Searching films with (11-20) faces that contain oxygen for a wanted electron affinity

We have 16 films with (11-20) faces that contain oxygen. We want one whose electron affinity is 0.8 eV, give or take 0.2 eV. The electron affinity comes from r2SCAN calculations in VASP, one crystal after another. The structures used here come from an earlier relaxation with PBEsol. The table lists the band gap for each candidate. These values come from earlier calculations.

\begin{tabular}{lrrr}
\hline
candidate & crystal structure & film & band gap (eV) \\
\hline
ZnCdO2(11-20) & – & 8 Å, Cd at the surface & 1.099 \\
CaSb2O6(11-20) & P-31m & 7.9 Å & 2.178 \\
KScO2(11-20) & R-3m & 9.6 Å & 3.216 \\
La2MgHfO6(11-20) & – & 11 Å, O at the surface & 4.319 \\
Y3Al3S2O7(11-20) & – & 8 Å, S at the surface & 3.560 \\
NaYSO(11-20) & P3m1 & 8.5 Å & 3.332 \\
HfTeO(11-20) & P3m1 & 5.3 Å & 1.318 \\
BeO(11-20) & wurtzite & 8.1 Å & 6.793 \\
YCuSO(11-20) & R3m & 11.4 Å & 1.834 \\
MgO(11-20) & wurtzite & 9.9 Å & 3.762 \\
MgZn3O4(11-20) & P3m1 & 6.5 Å & 2.247 \\
AlGaO3(11-20) & R3c & 9.8 Å & 2.852 \\
AlInCu2O4(11-20) & R-3m & 6.1 Å & 0.564 \\
Y3Al3Se2O7(11-20) & – & 8 Å, Se at the surface & 3.027 \\
Zn5Cd3Hg2O10(11-20) & – & 8 Å, Hg at the surface & 1.392 \\
YAlO3(11-20) & – & 8 Å, O at the surface & 4.636 \\
\hline
\end{tabular}

In films with (11-20) faces that contain oxygen, band gap and electron affinity mostly move in opposite directions: a larger band gap goes with a smaller electron affinity. Earlier results show this, and we use it here.

1. We calculate Y3Al3Se2O7(11-20) first. It gives 4.3 eV.
2. Above the target. Next candidate: YAlO3(11-20), with a larger band gap of 4.636 eV. Result: 2.1 eV.
3. The result is above the target. Next: a crystal with a larger band gap, namely BeO(11-20) (6.793 eV). Result: 0.9 eV.

So this is the crystal we were looking for.